Candidates: 12 crystals of two elements. Wanted: a product of resistivity and mean free path of 6.80 ×10⁻¹⁶ Ω m², allowing 0.40 ×10⁻¹⁶ Ω m². Each is calculated in turn with r2SCAN in the unnamed plane-wave code. The candidates and their volumes per atom, known from earlier runs:

```
candidate   structure  volume per atom (Å³)
Pt2Sn          I4/mmm                 19.27
Cu3Rh            Cmmm                 12.17
Pd3Sn          I4/mmm                 16.01
AlAg             R-3m                 16.42
HfS         NiAs type                 16.95
ScAu2          I4/mmm                 18.31
ScAg        CsCl type                 19.89
NaSr        CsCl type                 46.82
NbRu2          I4/mmm                 15.14
ReC2         P6_3/mmc                  9.67
Ti2In        P6_3/mmc                 18.39
AgW3       Cu3Au type                 15.88
```

Past results for crystals of two elements: where the volume per atom is larger, the product of resistivity and mean free path is mostly larger too. Choosing candidates on that basis. For AgW3, taken first, the calculated product of resistivity and mean free path is 8.71 ×10⁻¹⁶ Ω m². Result above target. Next candidate Cu3Rh, whose volume per atom of 12.17 Å³ is smaller. It gives 7.19 ×10⁻¹⁶ Ω m². This is the crystal sought (target 6.80 ×10⁻¹⁶ Ω m²). Search stopped after two runs.